# Determination of the biaxial strain in the (001) plane at which Mo2C (Pbcn) attains a given in-plane stress

The question to be answered is at which biaxial strain in the (001) plane the in-plane stress of Mo2C (Pbcn) reaches 4.582 GPa, within 0.500 GPa. It is answered by calculations with MACE-MPA-0 in MACE 0.3.16. Only a limited set of settings is available for the calculations, namely -1, -0.5, +0.5 and +1 %.

A starting value of -4.900 GPa is obtained at -1 %. The next setting is fixed by the observation that more stretching needs more tensile stress. As the present value is too low, the run is made at +0.5 %. It gives 2.307 GPa. From a linear estimate based on the last two results, the target should be reached near +0.97 %. The run is therefore made at +1 %, the closest setting available, and 4.551 GPa is obtained. This is within the tolerance, and the search is ended.